For Cu2PdSn (P2_1/m), the biaxial strain in the (001) plane is varied until the strain normal to the plane is −0.64 % within 0.10 %. All runs use r2SCAN in VASP. Runs are possible only at the following settings: -1, -0.5, +0.5 and +1 %.

First run at +1 %: −1.13 %.

The value so far is too low. Since a crystal that is stretched in a plane usually gets thinner across it, the next run uses −0.5 %, which gives 0.62 %.

By a straight line through the last two runs, the target lies near +0.58 %. At +0.5 %, the nearest available setting, the result is −0.59 %.

That is close enough to the target, so the search stops here.